The aim is to find the biaxial strain in the (0001) plane at which VN (NiAs type) has a volume per atom of 8.494 Å³, to within 0.020 Å³. Calculations were performed with r2SCAN using VASP. Results exist for the settings -3, -2, -1 and 0 % only. Intermediate settings were not computed.

The run at 0 %, the first of the series, gives 8.620 Å³. As stretching a crystal usually gives it more volume, and the value obtained so far was too high, the search continued with −1 %. The result was 8.488 Å³. The search is complete. The setting −1 % gives 8.488 Å³, within the tolerance.